The task is to find the biaxial strain in the (100) plane at which the density of LiAgBrCl (P4/mmm) reaches 4.253 g/cm³, within 0.009 g/cm³. We answer this with MACE-MPA-0 calculations in MACE. Runs are limited to -2.4, -1.2, 0, +1.2 and +2.4 %, and no other setting can be chosen.

We start at -1.2 % and obtain 4.350 g/cm³.
The next run uses +1.2 %. It was chosen because the value so far is too high and because stretching a crystal usually lowers its density. The result is 4.255 g/cm³.
With that, the target is reached within the tolerance and the workflow stops.